This workflow looks for the biaxial strain in the (11-20) plane that brings the in-plane stress of MgAl2C2 (P-3m1) to -4.990 GPa, with a tolerance of 0.500 GPa. The calculations use PBEsol in VASP. The set of settings for which runs can be carried out is fixed to -1.6, -0.8, +0.8 and +1.6 %.

The first run, at -0.8 %, gives -2.492 GPa. The next setting follows from the fact that more stretching needs more tensile stress. Since the value so far is too high, the run is made at -1.6 %, and the result is -5.111 GPa. The search is complete after two runs, because this value is within the tolerance.